How to tune the band gap of ScGaCu2O4 (P-3m1) through the pressure

For ScGaCu2O4 (P-3m1), we want to find the pressure at which the band gap comes to 1.13 eV, within 0.02 eV. We answer this with calculations using WC in FLEUR MaX-R8.1. Before these calculations, the crystal structures had been relaxed with PBEsol. The settings available to us are limited to 0, 3, 6 and 12 GPa, so the search has to stay within these values.

The search starts at 0 GPa, where the result is 1.03 eV.

With 3 GPa, the next run gives 1.12 eV. We chose this setting because the first run, made at one end of the range, gave a value that was too low, which leaves only the settings on one side. We have reached 1.13 eV within the tolerance, and the search ends here.